# Finding the biaxial strain in the (001) plane that gives CsRbLi4Cl6 (C2/m) a chosen band gap

This search uses HSE06@PBE in GPAW to find the biaxial strain in the (001) plane at which CsRbLi4Cl6 (C2/m) reaches a band gap of 6.418 eV within 0.005 eV. Keep in mind that a different method, PBE, was used to relax the crystal structures before these calculations were done. Keep in mind that the search is limited to the settings -1, -0.5, 0, +0.5 and +1 %, because runs can only be carried out at these.

Our first calculation is at +0.5 %. The result is 6.393 eV.

The value is below the target. With only one point we cannot yet say in which direction to move, so we try 0 % next and get 6.420 eV.

This meets the target within the tolerance, and the search stops here. All together, two runs were made.

If we interpolate between the runs, the setting for exactly 6.418 eV comes out at about +0.037 %.